### Finding the biaxial strain in the (001) plane that gives TiAl (P4/mmm) the product of resistivity and mean free path we want

This example shows how to search for the biaxial strain in the (001) plane that brings the product of resistivity and mean free path of TiAl (P4/mmm) to 8.881 ×10⁻¹⁶ Ω m², within 0.020 ×10⁻¹⁶ Ω m². Each run is a PBEsol calculation in GPAW 26.7.0. Each calculation has to use one of the settings listed here: -3, -1.5, 0, +1.5 and +3 %.

At 0 %, the first run comes out at 8.698 ×10⁻¹⁶ Ω m². The value is too low, but with only one run we do not yet know which direction to take. A second run at +1.5 % gives 8.842 ×10⁻¹⁶ Ω m².

The direction was right and the step too small, so we try +3 % next. It gives 8.885 ×10⁻¹⁶ Ω m². That falls within the tolerance, and the search is complete.